## Biaxial strain in the (110) plane as a handle on the Drude plasma energy of V (bcc)

For V (bcc), we want the biaxial strain in the (110) plane that gives a Drude plasma energy of 8.134 eV within 0.006 eV. Calculations with r2SCAN in the unnamed plane-wave code settle this. The set of possible settings is limited to -0.75, 0, +0.75 and +1.5 %.

Our first run is at 0 %. It yields 8.216 eV. Too high so far, and with one point the direction is unknown. The run at +1.5 % gives 8.130 eV. That is within the tolerance, which ends the search after two runs.